Calculations with PBE+D3 in VASP 6.6.1, carried out for one candidate at a time, are used to find which of 8 crystals with the rock-salt structure has a lattice parameter a of 6.474 Å within 0.060 Å. The mean atomic mass of each candidate is already known and is listed below.

```
candidate  mean atomic mass (u)
TmS                       100.5
HoSe                      122.0
CdO                        64.2
PbTe                      167.4
HfC                        95.3
AlCl                       31.2
InTe                      121.2
PbSe                      143.1
```

For crystals with the rock-salt structure, previous results show a larger lattice parameter a in most cases where the mean atomic mass is higher. This relation directs the search.

1. For the first candidate, HoSe, the calculation gives 5.787 Å.
2. A result below the target calls for a crystal with a higher mean atomic mass. The next candidate, PbTe (167.4 u), gives 6.514 Å.

The result matches the target of 6.474 Å within the tolerance, so this is the crystal that was looked for.